## Adjusting the pressure to obtain the required minimum optical phonon frequency in GaInAs2 (P-4m2)

Using GPAW with PBEsol, a series of runs is made to locate the pressure at which the minimum optical phonon frequency of GaInAs2 (P-4m2) matches 46 cm⁻¹ to within 1 cm⁻¹. Calculations can be run only at the following settings: 0, 1.5, 3, 4.5 and 6 GPa.

The search begins at 0 GPa, where the value is 57 cm⁻¹.

The first run was made at one end of the range of settings, and its value came out too high. Only settings on one side of it therefore remain, so 3 GPa was run next, giving 49 cm⁻¹.

The last two points, joined by a straight line, meet the target at around 4.1 GPa. Taking the nearest available setting, 4.5 GPa, the result is 46 cm⁻¹.

That lies within tolerance of the target of 46 cm⁻¹, and the search stops after three runs.